This search looks for the biaxial strain in the (0001) plane at which the mean nearest-neighbour distance of Al2O3 (R-3c) equals 1.852 Å, with a tolerance of 0.002 Å. The calculations are done with r2SCAN+D3(BJ) in the unnamed plane-wave code. Results can be obtained at -1.5, -0.75, 0, +0.75 and +1.5 %, but not at intermediate settings.

At -1.5 %, the starting point, the result is 1.834 Å. The value so far is too low. Since stretching a crystal usually moves its atoms apart, the next setting is -0.75 %. It gives 1.842 Å.

The last two runs, joined by a straight line, meet the target near +0.19 %. Of the available settings, 0 % is closest. It gives 1.851 Å. The search ends here, after three runs. The result is within the tolerance.